The question is at which pressure the lattice parameter c of FeCo6Pt7 (P4/mmm) reaches 25.755 Å, within 0.090 Å. Calculations with PET-OMat-S in UPET are used to answer it. Runs can be carried out at 0, 2.5, 5 and 10 GPa, and at no other setting.

The first setting tried is 0 GPa. It gives 26.098 Å.

Because pressure usually shortens the lattice parameters, the search can respond to a value that is too high in a definite way. It continues with 2.5 GPa. That run gives 25.912 Å.

A straight line through the last two runs reaches the target at about 4.6 GPa. The nearest available setting is 5 GPa, which gives 25.471 Å.

Between 2.5 GPa and 5 GPa there is no further setting to try. The target of 25.755 Å lies between their results, yet both miss the tolerance. The nearer result, 25.912 Å, belongs to 2.5 GPa. A linear estimate puts the crossing at about 3.4 GPa.